Among 13 iodine-doped crystals, one with a substitution energy of 0.43 eV within 0.06 eV is sought. Candidates are calculated one after the other with PET-OMat-S using UPET 0.3.1. Earlier calculations provide the distance to the site's neighbours for every candidate. These values are collected below.

```
candidate  crystal structure                            defect  mean distance to neighbours (Å)
Ge2PBr                     –  I-doped, sheet, cell of 32 atoms                           2.8835
HfCu2Se3                C2/m         I-doped, cell of 24 atoms                           2.9704
GeBi2Te4                   –  I-doped, sheet, cell of 28 atoms                           3.2781
ZrHfNbTe6                  –  I-doped, sheet, cell of 27 atoms                           3.0033
CdHgS2                   R3m         I-doped, cell of 28 atoms                           3.0549
Mo3Se4                   R-3         I-doped, cell of 28 atoms                           2.8053
TaS2                       –  I-doped, sheet, cell of 36 atoms                           2.9042
InTe               rock salt         I-doped, cell of 32 atoms                           3.2978
MgTe                wurtzite         I-doped, cell of 36 atoms                           3.0518
GaSe                       –  I-doped, sheet, cell of 36 atoms                           2.8325
BiSbTe3                    –  I-doped, sheet, cell of 20 atoms                           3.2574
ZrTe               NiAs type         I-doped, cell of 36 atoms                           3.0010
Hg3Te2Se               I-4m2         I-doped, cell of 30 atoms                           3.2296
```

As earlier results for iodine-doped crystals show, those with a larger distance to the site's neighbours mostly have a lower substitution energy, and this relationship informs the order in which candidates are examined. For I-doped GaSe, the first crystal considered, the substitution energy comes out as 0.76 eV. To lower the result, a candidate with a larger distance to the site's neighbours is selected, namely I-doped TaS2 (2.9042 Å). It yields 0.47 eV. The deviation from the target lies within the tolerance. This crystal is accordingly the one sought, found after two runs.